**Screening crystals that contain sulfur by band gap**

Which of 12 crystals that contain sulfur has a band gap of 2.76 eV, within 0.10 eV? The band gap was calculated with AM05 in Elk 10.4.9, one candidate at a time. Structures were relaxed with r2SCAN first, and the properties were then calculated on those fixed structures with a different method. The mean atomic mass of every candidate is already known and is listed below.

| candidate | structure | mean atomic mass (u) |
|---|---|---|
| HfS | NiAs type | 105.3 |
| Ca2SeS | P4/mmm | 47.8 |
| CaTiSO2 | P4/mmm | 30.4 |
| MgS | rock salt | 28.2 |
| Zn3BeS4 | P3m1 | 41.7 |
| PbS | rock salt | 119.6 |
| BaTiSO2 | P4/mmm | 49.9 |
| AlAgS2 | P-4m2 | 49.7 |
| CdPbSeS | Pmm2 | 107.7 |
| ZnCdSeS | Pmm2 | 72.2 |
| MoPbS4 | Cmmm | 71.9 |
| Sn2TeS | P4/mmm | 99.3 |

The choice is guided by earlier results for crystals that contain sulfur. In these, crystals with a higher mean atomic mass mostly have a smaller band gap.

The search begins with HfS, which gives 0.00 eV. Since the value is too low, the next candidate should have a lower mean atomic mass. That is MgS, at 28.2 u, and it yields 2.77 eV. This crystal is the one we were looking for, so the search stops here.